# Worked example: searching crystals of space group Cmm2 for a target volume per atom

Our goal is a crystal with a volume per atom of 24.7 Å³, allowing 0.7 Å³ either way. There are 11 crystals of space group Cmm2 to choose from, and each calculation, done with PET-OMAD-S in UPET, covers one of them. The candidates and their known mean atomic mass are as follows.

<table>
<tr><th>candidate</th><th>mean atomic mass (u)</th></tr>
<tr><td>ZrSiGe2O8</td><td>32.71</td></tr>
<tr><td>TiVW2Se8</td><td>91.52</td></tr>
<tr><td>TiNbSiGe</td><td>60.37</td></tr>
<tr><td>ZnCd3Te2Se2</td><td>101.97</td></tr>
<tr><td>WSiGe2O8</td><td>40.43</td></tr>
<tr><td>CrWO6</td><td>41.48</td></tr>
<tr><td>WTeSe3O3</td><td>74.54</td></tr>
<tr><td>BaAl2Ga2</td><td>66.15</td></tr>
<tr><td>Y2Al3In3N8</td><td>44.70</td></tr>
<tr><td>Zn6Cd2Te2SeS5</td><td>69.47</td></tr>
<tr><td>Nb2Cd3Sb2P2</td><td>92.06</td></tr>
</table>

Among crystals of space group Cmm2, a higher mean atomic mass has mostly gone with a larger volume per atom in earlier results, which tells us where to look.

Starting with ZnCd3Te2Se2, we get 29.5 Å³. That's above the target. Next is TiVW2Se8, whose mean atomic mass is lower at 91.52 u, and it gives 20.9 Å³. Drawing a straight line through the last two points, we expect the target near a mean atomic mass of 96.14 u. The closest candidate left is Nb2Cd3Sb2P2, at 92.06 u. Its result is 24.3 Å³. So this crystal is the one we were looking for.